Adjusting biaxial strain in the (0001) plane to reach a target density for GeC (wurtzite)

Using UPET 0.3.1 with PET-OMat-S, we determined which biaxial strain in the (0001) plane brings the density of GeC (wurtzite) to 5.84 g/cm³, allowing a deviation of 0.01 g/cm³. Runs are available at -2.25, -1.5, -0.75 and 0 % and at no other settings.

The first run, at −1.5 %, gives 5.92 g/cm³.

Because stretching a crystal usually lowers its density, a result that is too high points towards 0 %. The calculation at that setting gives 5.76 g/cm³.

From the last two runs, a linear estimate puts the target at approximately −0.75 %. At −0.75 %, the closest available setting, the value is 5.84 g/cm³.

This meets the target within the tolerance, and the search is therefore complete.